At which share of Cl replaced by H does the mean nearest-neighbour distance of LiCl (rock salt) come to 2.337 Å, within 0.030 Å? Calculations with PBEsol, carried out in VASP, are used to answer this. Runs are possible at 0, 25, 50, 75 and 100 %, and at no intermediate or other setting.

At 75 %, the first calculation yields 2.238 Å. The value is too low, but the direction in which to move is not yet known. A second run is therefore made at 100 %, giving 1.987 Å. The direction of the last step was wrong. The next run, at 50 % on the other side, gives 2.350 Å. This result is acceptable within the tolerance, which ends the search. Interpolated between the runs, the value 2.337 Å itself lies at about 52.9 %.